The task is to find, among 11 crystals of space group P3m1, one with a band gap of 1.856 eV within 0.100 eV. Each candidate is calculated in turn with mBJ in VASP. All structures come from an earlier relaxation with r2SCAN, a different method. The table gives the known mean atomic mass of the candidates:

```
candidate   mean atomic mass (u)
Zn4TeSe3                   78.25
MgCd2O3                    49.52
Zn6SeS5                    52.63
Ga2InSbAs2                 87.64
MgZn4O5                    36.58
SiC                        20.05
MgZnCd2S4                  55.34
Hg3TeSe2                  147.89
LaAlO3                     42.78
MgZn2O3                    33.84
MgHg2O3                    78.91
```

Guide for the choice: in earlier results for crystals of space group P3m1, the band gap is mostly smaller where the mean atomic mass is higher.

The search begins with Ga2InSbAs2, which gives 0.000 eV. That is too low, so a crystal with a lower mean atomic mass comes next: LaAlO3, with a mean atomic mass of 42.78 u. It gives 3.864 eV. Next comes MgZnCd2S4, whose mean atomic mass of 55.34 u is nearest to 66.09 u, where a straight line through the last two results reaches the target. It gives 2.969 eV. A straight line through the last two results puts the target at a mean atomic mass of about 70.96 u. Of the crystals left, Zn4TeSe3 comes nearest (78.25 u) and gives 1.845 eV. Here the crystal meets the target of 1.856 eV, and no further candidates need checking.